For ZnO (zinc blende), the biaxial strain in the (111) plane is sought at which the maximum zone-centre phonon frequency without LO shift equals 377 cm⁻¹ within a tolerance of 3 cm⁻¹. The calculations use PBEsol in VASP. At settings other than 0, +1.5, +3 and +4.5 %, no runs could be done.

At 0 %, the first calculation yields 385 cm⁻¹.

Since the search began at an end of the range and the result there is too high, only one side of the range is left to examine. The calculation at +1.5 % gives 372 cm⁻¹.

The target of 377 cm⁻¹ falls between the results for 0 % and +1.5 %, two adjacent settings, and outside the tolerance of both. The result for +1.5 %, 372 cm⁻¹, is the closer. Connecting the two results by a straight line gives about +0.9 % as the point where the target is reached.